# Pressure as a control parameter for the density of states near the Fermi level of TaNbCo6 (P4/mmm)

This section determines which pressure brings the density of states near the Fermi level of TaNbCo6 (P4/mmm) to 0.98 states/eV per atom within 0.01 states/eV per atom, using PBE in VASP. Calculations are available only at 0, 4, 8, 12 and 16 GPa.

At 0 GPa, the starting point, the value is 1.02 states/eV per atom.

A value that is too high at the extreme setting of the range leaves only one direction open. The search continued with 4 GPa and obtained 0.98 states/eV per atom. This satisfies the tolerance around the target 0.98 states/eV per atom, and the search concludes after two runs.